Finding the biaxial strain in the (0001) plane that gives Se (P3_121) a chosen mean nearest-neighbour distance

This part searches for a value of the biaxial strain in the (0001) plane that brings the mean nearest-neighbour distance of Se (P3_121) to 2.4269 Å. Results within 0.0010 Å count as a match. The method is PBE+D3(BJ), and the program is VASP 6.6.1. The calculations can only be done at 0, +1.5, +3 and +4.5 %.

The first calculation is at 0 %. The result is 2.4444 Å. A value above the target at the end of the range leaves only one direction open. The run with +1.5 % comes next and gives 2.4369 Å. A straight line through the last two runs reaches the target at about +3.5 %. The nearest available setting is +3 %. It gives 2.4297 Å. The last step was in the right direction. More of the same change is needed. The run at +4.5 % gives 2.4230 Å. Between +3 % and +4.5 % there is no further setting. The target of 2.4269 Å lies between their two results. Still, both are outside the tolerance. Of the two, +3 % comes closest with 2.4297 Å. A linear estimate gives about +3.6 % for the target.